## Determination of the biaxial strain in the (001) plane that yields a prescribed mean nearest-neighbour distance in MnFe (P4/nmm)

A sequence of runs with PBEsol in GPAW is carried out to identify the biaxial strain in the (001) plane at which the mean nearest-neighbour distance of MnFe (P4/nmm) equals 2.397 Å within 0.001 Å. The settings considered here are restricted to -1.5, 0, +0.75 and +1.5 %.

Starting at 0 %, the calculation gives 2.394 Å. It is known that stretching a crystal usually moves its atoms apart. With the current value too low, the calculation was therefore repeated at +1.5 %, which yielded 2.402 Å. A linear estimate from the last two runs places the target near +0.56 %. The closest setting available is +0.75 %, and it yields 2.397 Å. This lies within the tolerance, and the search was concluded after three runs.